Our goal here is a lattice parameter c of 4.7054 Å for AlHO2 (Pmn2_1), within 0.0040 Å. We vary the pressure and calculate each setting with PBE+D3 in SIESTA. The settings we can actually compute are 0, 2.5, 5 and 10 GPa, and that is the full list.

We start at 0 GPa and get 4.7299 Å. Right now we are too high. Here the physics helps: pressure usually shortens the lattice parameters. That points us to 5 GPa, which gives 4.6849 Å.

A straight line through the last two runs hits the target at about 2.7 GPa. The nearest setting we can use is 2.5 GPa, and it gives 4.7073 Å. We are within the tolerance now, so we can stop. In total it takes three runs.

This table collects the runs described above, in the order we did them.

| pressure (GPa) | c (Å) |
|---|---|
| 0 | 4.7299 |
| 5 | 4.6849 |
| 2.5 | 4.7073 |